This workflow looks for the pressure that brings the refractive index at 589 nm with excitons of AsOF (Cc) to 1.980, with a tolerance of 0.010. The calculations use HSE06+BSE in VASP 6.6.1. The crystal structures used here were relaxed beforehand with HSE06+D3. No run can be made at settings other than 0, 2, 4 and 8 GPa.

The starting point is 0 GPa, and the result there is 1.886. Because the first run was made at an extreme setting and came out too low, every remaining choice lies on one side of it. The workflow therefore moves to 4 GPa, and this run returns 2.033. A linear estimate from the last two results places the target near 2.6 GPa. The next run is therefore at 2 GPa, the closest setting available, and it gives 1.974. The search is complete after three runs, because this value is within the tolerance.